# Which of the films that contain lead has the wanted ionisation energy

Among 10 films that contain lead, we looked for one with an ionisation energy of 5.204 eV, allowing 0.030 eV, and evaluated the candidates one by one with r2SCAN+rVV10 in the unnamed plane-wave code.

For each candidate the band gap is already known from earlier calculations:

<table>
<tr><th>candidate</th><th>crystal structure</th><th>film</th><th>band gap (eV)</th></tr>
<tr><td>RbPb2AsBr2(11-20)</td><td>P-6m2</td><td>6.4 Å</td><td>0.81</td></tr>
<tr><td>K2Ge2Pb2O7(10-10)</td><td>P-3</td><td>10.0 Å</td><td>2.82</td></tr>
<tr><td>Ti3Pb2O8(110)</td><td>C2/m</td><td>16.0 Å</td><td>2.29</td></tr>
<tr><td>SnPb2Te2Se(10-10)</td><td>P-3m1</td><td>7.8 Å</td><td>0.81</td></tr>
<tr><td>Ca2PbO4(010)</td><td>Pbam</td><td>19.8 Å</td><td>1.99</td></tr>
<tr><td>MoPbO4(001)</td><td>I4_1/a</td><td>12.0 Å</td><td>2.81</td></tr>
<tr><td>SnPb2Se3(11-20)</td><td>P-3m1</td><td>4.3 Å</td><td>1.52</td></tr>
<tr><td>CdPbTe2(11-20)</td><td>R-3m</td><td>11.2 Å</td><td>0.22</td></tr>
<tr><td>PbS(001)</td><td>rock salt</td><td>18.1 Å</td><td>1.39</td></tr>
<tr><td>SiGe2Pb3C6(10-10)</td><td>P31m</td><td>5.2 Å</td><td>0.20</td></tr>
</table>

Earlier results for films that contain lead show that those with a larger band gap mostly have a higher ionisation energy, which guides the choice among these candidates.

Starting with SnPb2Se3(11-20), we obtain 4.773 eV.

As this falls short of the target, we moved to Ti3Pb2O8(110), a crystal with a larger band gap (2.29 eV), which gives 5.417 eV.

Joining the last two results by a straight line suggests a band gap of roughly 2.04 eV. The closest remaining candidate is Ca2PbO4(010), at 1.99 eV, which yields 5.184 eV.

This is within the tolerance, so the crystal sought has been found after three runs.